Mean nearest-neighbour distance across crystals of space group P3m1: searching for a target value

The question is which of 11 crystals of space group P3m1 has a mean nearest-neighbour distance of 2.746 Å, within 0.040 Å. The mean nearest-neighbour distance is calculated with r2SCAN+rVV10 in the unnamed plane-wave code, one candidate at a time.

The mean atomic mass is already known for every candidate, as listed below.

```
candidate	mean atomic mass (u)
Si3CO8	18.7
ScGa3GeTe7	101.7
Ti2MoSe2S4	53.1
TiSnSe2S2	64.8
HfCdN2	79.7
CaZnO2	34.4
HfZnGe2O5	52.1
Sn2Te5SeC	107.4
ZrPbN2	81.6
SiPbN2	65.8
PtSnSeS3	81.5
```

Looking at earlier results for crystals of space group P3m1, the ones with a higher mean atomic mass mostly show a larger mean nearest-neighbour distance, so the mean atomic mass serves as a guide in the choice.

For Sn2Te5SeC, the first one tried, the mean nearest-neighbour distance is 2.826 Å. That is too high, so the next candidate should have a lower mean atomic mass: ScGa3GeTe7, with 101.7 u. It gives 2.795 Å. Too high. A lower mean atomic mass should help, so ZrPbN2 is next, with a mean atomic mass of 81.6 u, and it gives 2.130 Å. Result after three runs: no crystal found. What we computed and the rule behind the search both point to a mean atomic mass between 81.6 u and 101.7 u for the crystal we are after. Every untried candidate falls outside that range. The closest was ScGa3GeTe7, at 2.795 Å.